Which of the 14 crystals with the Heusler structure reaches a volume per atom of 19.725 Å³, within 0.300 Å³? To answer this, PBEsol calculations in VASP are run for one candidate at a time.

Already known for all candidates, the mean atomic mass is listed below.

```
candidate  mean atomic mass (u)
VNi2Sn                       72
AlNi2W                       82
CdAg2Sn                     112
Al2CoCu                      44
LiPd2Si                      62
Lu2MgGa                     111
CrCo2Si                      49
Ni2PdSn                      86
MgZnNi2                      52
Cu2PdSn                      88
LuInAg2                     126
LiZn2Ru                      60
MgZn2Ag                      66
AlGaCo2                      54
```

Among crystals with the Heusler structure, a higher mean atomic mass has mostly gone with a larger volume per atom in earlier results. The choice of candidates follows this trend.

A first calculation, for AlGaCo2, yields a volume per atom of 11.338 Å³.

Since the result is below the target, the next candidate has a higher mean atomic mass. The choice is CdAg2Sn (112 u), which gives 19.724 Å³.

Its value matches the target of 19.725 Å³ within the tolerance, so the search ends here.